## Matching a chosen minimum optical phonon frequency within crystals that contain boron

The search covers 10 crystals that contain boron, looking for a minimum optical phonon frequency of 103.93 cm⁻¹ give or take 5.00 cm⁻¹. Each candidate is calculated in turn, with PET-OMat-S in UPET 0.3.1. Earlier calculations give the bulk modulus of each candidate, as listed below.

```
candidate         bulk modulus (GPa)
Zr2BC (R-3m)                   180.6
Ti4BS2N (P-3m1)                162.0
FeMoB8 (C2/m)                  258.1
FePt3B4 (Pm)                   241.7
FeCo2NiB4 (Amm2)               279.4
InB2N3 (P3m1)                  211.6
Al3GaB2N6 (P31m)               225.0
Fe2Co2BC (Pm)                  216.3
Ga2InBSb4 (Pmm2)                49.5
Ti6AlBSb (P-6)                 120.9
```

Earlier results suggest a rule for crystals that contain boron. Those with a higher bulk modulus mostly show a higher minimum optical phonon frequency, and the next candidate is picked accordingly.

Starting with FeMoB8, the result is 204.10 cm⁻¹. Above the target, so the search moves to a lower bulk modulus. Ti6AlBSb, with 120.9 GPa, gives 126.21 cm⁻¹. Since the value is too high, Ga2InBSb4 is chosen for its lower bulk modulus of 49.5 GPa. Its result is 38.75 cm⁻¹. The search stops here without a result. The target was 103.93 cm⁻¹. Going by the rule and the values gathered, the bulk modulus should lie between 49.5 GPa and 120.9 GPa, yet no candidate still to be tried falls within those bounds. Ti6AlBSb came closest, at 126.21 cm⁻¹.